Which of 11 aluminium-doped crystals has a substitution energy of −2.4 eV, within 0.1 eV, was determined by calculating the substitution energy of the candidates one by one with PET-OMat-S in UPET 0.3.1.

Earlier calculations provide the change in volume per atom for every candidate. These values are given below.

```json
[
  {"candidate": "Cu2HgGeS4", "crystal structure": "I-42m", "defect": "Al-doped, +1.5% biaxial strain in the (001) plane, cell of 32 atoms", "change in volume (%)": -0.62},
  {"candidate": "Cd4Se3S", "crystal structure": "P-43m", "defect": "Al-doped, cell of 32 atoms", "change in volume (%)": -1.14},
  {"candidate": "ZnHgSn2Sb4", "crystal structure": "I-4", "defect": "Al-doped, cell of 32 atoms", "change in volume (%)": -1.61},
  {"candidate": "Si3GeSn2N8", "crystal structure": "C2", "defect": "Al-doped, cell of 28 atoms", "change in volume (%)": 1.74},
  {"candidate": "W3MoSi8", "crystal structure": "Cmmm", "defect": "Al-doped, cell of 36 atoms", "change in volume (%)": 0.41},
  {"candidate": "SiPbC2", "crystal structure": "P-4m2", "defect": "Al-doped, cell of 32 atoms", "change in volume (%)": -2.58},
  {"candidate": "Si3C", "crystal structure": "P-4m2", "defect": "Al-doped, cell of 32 atoms", "change in volume (%)": -0.30},
  {"candidate": "MgZn3O4", "crystal structure": "P3m1", "defect": "Al-doped, cell of 48 atoms", "change in volume (%)": -0.35},
  {"candidate": "Ba3Zn2Au2P4", "crystal structure": "P-3m1", "defect": "Al-doped, cell of 44 atoms", "change in volume (%)": 0.16},
  {"candidate": "PbTiO3", "crystal structure": "I4/m", "defect": "Al-doped, cell of 40 atoms", "change in volume (%)": -2.55},
  {"candidate": "SiGe3", "crystal structure": "R3m", "defect": "Al-doped, cell of 28 atoms", "change in volume (%)": 0.82}
]
```

Candidates were selected with the help of earlier results for aluminium-doped crystals, which show that a larger change in volume per atom mostly coincides with a higher substitution energy.

The first candidate was Al-doped Si3GeSn2N8, for which a substitution energy of 0.7 eV was obtained. The result lay above the target. Accordingly, a candidate with a smaller change in volume per atom was selected, namely Al-doped ZnHgSn2Sb4 (−1.61 %), which gave −0.1 eV. Since the value exceeded the target, Al-doped SiPbC2, with a smaller change in volume per atom of −2.58 %, was calculated next, yielding −3.0 eV. Fitting a straight line to the last two results pointed to a change in volume per atom of about −2.38 %. Next was Al-doped PbTiO3, with −2.55 %, the nearest available. Result: −2.4 eV. With this value, the crystal sought was found, and no further candidates were examined.